Finding the biaxial strain in the (0001) plane that sets the density of states near the Fermi level of NbVC2 (P-6m2)

Which biaxial strain in the (0001) plane gives NbVC2 (P-6m2) a density of states near the Fermi level of 0.512 states/eV per atom, within 0.006 states/eV per atom? Runs with PBEsol in GPAW 26.7.0 are used to find it. Runs are available only at -3, -2, -1 and 0 %.

The search starts at 0 %. The result is 0.496 states/eV per atom. The starting setting was the most extreme one available. Its value fell short of the target. Settings on the far side do not exist, so the search moved the other way. With -1 %, the value is 0.525 states/eV per atom. The result for -1 % lies on one side of 0.512 states/eV per atom, and the result for 0 % lies on the other. No setting lies between -1 % and 0 %. Neither result is close enough. The nearer result belongs to -1 % and is 0.525 states/eV per atom. A linear estimate for the target setting is about -0.6 %.